Among 15 crystals of space group Pm-3m that contain bromine, we look for a crystal whose shear modulus equals 17.1 GPa within 0.4 GPa. Each candidate is calculated in turn with PBEsol in Quantum ESPRESSO. Earlier calculations provide the mean nearest-neighbour distance for every candidate, as the following table shows.

```
candidate  mean nearest-neighbour distance (Å)
Li4BrCl3                                2.5806
RbK3Br4                                 3.3091
KLi3Br4                                 2.9197
Na3LiBr4                                2.9142
Cs3LiBr4                                3.4882
RbAg3Br4                                2.9821
Rb4BrF3                                 3.0544
CsRb3Br4                                3.4731
Rb4Br3F                                 3.3314
Li4IBr3                                 2.7783
CsK3Br4                                 3.3767
KAg3Br4                                 2.9288
K4HBr3                                  3.2083
K4H3Br                                  3.0161
NaLi3Br4                                2.7859
```

Among crystals of space group Pm-3m that contain bromine, a larger mean nearest-neighbour distance mostly goes with a lower shear modulus in earlier results. We use this trend to choose the next candidate. The search begins with Cs3LiBr4, which yields 6.2 GPa. This is too low, so we turn to a crystal with a smaller mean nearest-neighbour distance: NaLi3Br4, with 2.7859 Å, gives 16.5 GPa. The last two results place the target at a mean nearest-neighbour distance of about 2.7450 Å on a straight line. Nearest among the remaining crystals is Li4IBr3 (2.7783 Å), which gave 17.4 GPa. This crystal is the one sought, and the search ends.